**Finding the share of Co replaced by Pt that gives Co (hcp) a target lattice parameter c**

This section finds the share of Co replaced by Pt that gives Co (hcp) a lattice parameter c of 4.0686 Å. The tolerance is 0.0020 Å. CHGNet 0.3.0 calculations in the chgnet package are used. The available settings are 0, 2.78, 4.17 and 6.25 %. No other settings can be run.

We start at 0 %. The result is 4.0390 Å.

The search started at an end of the range. That result is too low. The remaining settings all lie on one side. We run 4.17 % next and obtain 4.0697 Å.

That is close enough to 4.0686 Å. No further runs are needed.